Biaxial strain in the (11-20) plane and the mean nearest-neighbour distance of Mg2Mn3AlSe8 (R-3m)

Target: a mean nearest-neighbour distance of 2.5554 Å for Mg2Mn3AlSe8 (R-3m), within 0.0010 Å. Variable: biaxial strain in the (11-20) plane. Method: PBEsol in VASP. The calculations can be done at -1, 0, +1 and +2 % and at no other setting.

The first run is at -1 %. It gives 2.5307 Å. Because stretching a crystal usually moves its atoms apart and the current value is too low, the next setting to try is 0 %. This yields 2.5432 Å.

The last two runs define a straight line. It hits the target near +1.0 %. The run at +1 %, the nearest setting, gives 2.5518 Å. The value moved toward the target but did not reach it. A run further on, at +2 %, gives 2.5579 Å. No setting reaches 2.5554 Å within the tolerance. The two neighbouring settings +1 % and +2 % give results on either side of it. Of these, +2 % is closer, with 2.5579 Å. Drawing a straight line between the results gives roughly +1.6 %.

For reference, all runs are shown below in order of execution.

```
strain (%),mean nearest-neighbour distance (Å)
-1,2.5307
0,2.5432
1,2.5518
2,2.5579
```